Goal: find, among 10 films that contain nitrogen, a crystal with a minimum direct gap of 1.02 eV, within 0.10 eV. We run PBE in VASP 6.6.1 on one candidate at a time.

Earlier calculations give us the mean nearest-neighbour distance for each candidate, listed here:

```
candidate        crystal structure                    film  mean nearest-neighbour distance (Å)
Cs2SeC2SN2(100)                  –  8 Å, Se at the surface                                1.828
In3SbAsN(11-20)               P3m1                   6.3 Å                                2.454
CaZrPN(11-20)                  R3m                   3.5 Å                                2.231
Al5P4N(100)                   Imm2                   3.7 Å                                2.109
MgZrN2(11-20)                 R-3m                   6.4 Å                                2.072
Si2N2O(110)                 Cmc2_1                   9.4 Å                                1.661
Sc2GaN3(010)                  Immm                   9.0 Å                                2.171
ScAl2GaN4(110)                P4mm                  10.7 Å                                2.024
In3P2N(110)                      –  13 Å, N at the surface                                2.380
LiYNCl(11-20)                  R3m                   7.0 Å                                2.188
```

Earlier results for films that contain nitrogen show that those with a larger mean nearest-neighbour distance mostly have a smaller minimum direct gap. We can use that to guide the choice. We begin with Si2N2O(110) and get a minimum direct gap of 3.75 eV. Too high. Next is Sc2GaN3(010), whose mean nearest-neighbour distance is larger at 2.171 Å, and it gives 1.03 eV. That matches the target of 1.02 eV within the tolerance, so this crystal is the one we wanted.